We search 10 crystals of space group I-4m2 for a volume per atom of 13.54 Å³, allowing a deviation of 0.60 Å³. The calculations, one candidate at a time, use PBEsol in GPAW.

The following table shows the known mean atomic mass of all candidates.

| candidate | mean atomic mass (u) |
|---|---|
| Mg2HgSe2S | 73.2 |
| CaMnFeAs2 | 60.1 |
| HfNbO4 | 55.9 |
| CaCoNiP2 | 43.9 |
| SnBi2Te4 | 149.6 |
| Ti2V2CN | 37.3 |
| SiGe4Sn | 72.9 |
| Cd2HgSe2S | 102.6 |
| KLiZnTe2 | 73.3 |
| GeBiSbSe4 | 102.8 |

Since earlier results for crystals of space group I-4m2 show that those with a higher mean atomic mass mostly have a larger volume per atom, we let the mean atomic mass guide our choice. Our first choice is Mg2HgSe2S. Its volume per atom is 25.77 Å³. The result lies above the target. Following the rule of thumb, we pick a crystal whose mean atomic mass is lower, namely CaCoNiP2 (43.9 u), and obtain 13.78 Å³. This crystal is therefore the one we were looking for, and the search ends here.